Target: a volume per atom of 23.037 Å³ (within 0.700 Å³) among 12 crystals that contain aluminium. Candidates are calculated one at a time with PBE using VASP 6.6.1.

The mean atomic mass is already known for each candidate:

```
candidate    structure  mean atomic mass (u)
LiAlAs2O7           C2                    27
AlAgTeSe            Cc                    85
Al3Ga3Sb5N        Pmm2                    76
CaMn2Al9        P6/mmm                    33
AlSbP2             R3m                    53
AlIn2Sb2As        P3m1                    96
Al6GaBAs8        P-42m                    53
Sc3AlInN5           Cm                    35
Al2HgS4          P-42m                    55
AlIn5As6          P3m1                    88
Al3BAs4           P3m1                    49
YSc2AlGa2N6       Pmm2                    36
```

The candidates are crystals that contain aluminium. Earlier results for crystals that contain aluminium indicate that a higher mean atomic mass mostly comes with a larger volume per atom, and this guides which candidate is tried.

AlIn5As6 comes first and gives 28.568 Å³.

The next candidate, Al3Ga3Sb5N, has a lower mean atomic mass of 76 u and gives 26.447 Å³.

Drawing a straight line through the last two results gives a mean atomic mass near 57 u. Al2HgS4, with 55 u, is the closest left and gives 23.229 Å³.

This crystal is the one sought, and the search ends after three runs.